The aim is to find the share of In replaced by Mg at which In2Pt (antifluorite) has a lattice parameter a of 6.3452 Å, within 0.0020 Å. The runs use PBEsol in GPAW. Runs can be made at 0, 6.25, 12.5 and 25 % only.

A first calculation at 0 % yields 6.3598 Å.

A result that is too high at an extreme setting leaves settings on one side only. The search therefore continued with 12.5 %. This run gave 6.3439 Å.

This is within the tolerance, and the search ended.